### Search over share of N replaced by As for the lattice parameter b of Al2Ga3InN6 (Cm)

For Al2Ga3InN6 (Cm), the share of N replaced by As giving a lattice parameter b of 3.48 Å, within 0.08 Å, was sought. The runs used SevenNet-0 in SevenNet. Runs were available for 0, 33.3, 66.7, 83.3 and 100 %, and only for these.

The search began at 100 %, which gave 4.10 Å.

Next came 83.3 %, which gave 4.02 Å. It was chosen because the first run, made at an extreme setting, had given a value that was too high, leaving settings on one side only.

Moving in the same direction, the next run was at 66.7 %, which gave 3.72 Å.

The step had been in the right direction but too short. The next run, at 33.3 %, went further and gave 3.31 Å.

Between the neighbouring settings 33.3 % and 66.7 %, the results bracketed the target of 3.48 Å, yet neither lay within the tolerance. The nearer of the two was 33.3 %, at 3.31 Å. Interpolating in a straight line gave about 47 % for the target.